The task is to find the biaxial strain in the (100) plane at which Al3GaSb3As (Cm) has a volume per atom of 27.67 Å³, within 0.08 Å³. Calculations with LDA in SIESTA provide the answer. You can run the calculation only at -2, -1, 0, +1 and +2 %.

The search begins at +1 %, which gives 27.46 Å³. So far the result is too low. We know that stretching a crystal usually gives it more volume. This tells us which side to search, and the next run uses +2 %, which gives 27.86 Å³. No setting reaches the target of 27.67 Å³. The neighbouring settings +1 % and +2 % give results on either side of it, but neither lies within the tolerance. The closer one is +2 %, with 27.86 Å³. A straight line between the two results crosses the target at about +1.5 %.